Crystals of space group Fd-3m: screening by mean nearest-neighbour distance

This record asks which of 9 crystals of space group Fd-3m has a mean nearest-neighbour distance of 2.8768 Å, to within 0.0300 Å. The mean nearest-neighbour distance is calculated for one candidate at a time with r2SCAN in the unnamed plane-wave code. The mean atomic mass of each candidate is already known and is listed below.

```
candidate,mean atomic mass (u)
Ge3Sb4,100.7
HfTe2,144.6
Sn2Bi2O7,69.8
Sn2As2O7,45.4
Si3P4,29.7
LiCd,59.7
La2Sn2O7,57.0
Ga3O4,39.0
Ge3N4,39.1
```

Earlier work on crystals of space group Fd-3m suggests that their mean atomic masses and mean nearest-neighbour distances mostly rise together, a higher mean atomic mass going with a larger mean nearest-neighbour distance. That guided the selection here.

1. The first candidate is Ge3N4, with a mean nearest-neighbour distance of 1.9212 Å.
2. As the result falls short of the target, the next candidate has a higher mean atomic mass. HfTe2 (144.6 u) yields 2.8971 Å.

That matches 2.8768 Å closely enough, so the search stops after two runs.